To find where the lattice parameter c of Ta4VC5 (C2/m) equals 7.613 Å within 0.004 Å, we vary the pressure and calculate each setting with r2SCAN in VASP. We compute this quantity only at 0, 3, 6 and 9 GPa.

The search begins at 0 GPa, which yields 7.658 Å. So far the value is too high. The known trend that pressure usually shortens the lattice parameters points toward 6 GPa, and the run there produces 7.610 Å. With this value inside the tolerance around the target of 7.613 Å, the search concludes. Between the runs, an interpolation gives exactly 7.613 Å at roughly 5.62 GPa.